The strain along [11-20] under uniaxial stress is varied until the minimum optical phonon frequency of GeTe (R3m) equals 55 cm⁻¹ to within 1 cm⁻¹. Each run is a calculation with PBEsol in GPAW 26.7.0. The set of admissible settings is restricted to 0, +0.5, +1 and +1.5 %.

Starting at 0 %, the value obtained is 73 cm⁻¹. With the first run placed at the limit of the range and its value above the target, the choice of direction is fixed. The workflow proceeds to +0.5 %, for which the result is 68 cm⁻¹.

The straight line through the two latest results crosses the target at about +1.80 %. Accordingly, the next run is made at +1.5 %, the closest available setting. It gives 55 cm⁻¹. The result matches the target within the tolerance, and the workflow stops after three runs.